The task is to find which of 9 silver-doped crystals comes to a change in volume per atom of 1.76 %, allowing 0.10 %. The candidates are calculated with MACE-MPA-0 in MACE 0.3.16, one at a time. The following table shows the distance to the site's neighbours of the candidates, which is known from earlier calculations.

| candidate | crystal structure | defect | mean distance to neighbours (Å) |
|---|---|---|---|
| Zn4CdTe4Se | Imm2 | Ag-doped, cell of 50 atoms | 2.743 |
| SrTiO3 | cubic perovskite | Ag-doped, cell of 40 atoms | 2.841 |
| Sr2MgSO6 | Fm-3m | Ag-doped, cell of 40 atoms | 2.245 |
| Mg3ZnS4 | Pm-3m | Ag-doped, cell of 32 atoms | 2.731 |
| CoNi3Si8 | Pm-3m | Ag-doped, cell of 24 atoms | 2.547 |
| Lu2CdS4 | spinel | Ag-doped, cell of 28 atoms | 2.604 |
| Au | fcc | Ag-doped, cell of 27 atoms | 2.940 |
| Mg2Zn3Te5 | R3m | Ag-doped, cell of 30 atoms | 2.819 |
| Al2Pt | antifluorite | Ag-doped, cell of 24 atoms | 2.670 |

Among silver-doped crystals, the change in volume per atom has mostly been found to decrease as the distance to the site's neighbours becomes larger in earlier results, so this helped decide which candidate to try next.

1. The search starts with Ag-doped SrTiO3, which gives -0.33 %.
2. The result lies below the target, so Ag-doped CoNi3Si8 is tried next, as its distance to the site's neighbours is smaller (2.547 Å). It gives 4.21 %.
3. A linear estimate points to a distance to the site's neighbours of about 2.706 Å. Among the remaining crystals, Ag-doped Mg3ZnS4 is closest (2.731 Å). For it, 1.82 % is found.

With this value inside the tolerance, this crystal is the one that was looked for.